Sought: the strain along [010] under uniaxial stress at which the density of InBrO (Pmmn) reaches 5.34 g/cm³, within 0.01 g/cm³. This is answered by calculations with PBE+D3(BJ) in VASP. The available settings are limited to 0, +1.5, +3 and +4.5 %.

At +4.5 %, the first result is 5.28 g/cm³. The value so far is too low. Since stretching a crystal usually lowers its density, +1.5 % was run next. It gave 5.34 g/cm³. With this, the target of 5.34 g/cm³ is matched within the tolerance. The search ends here.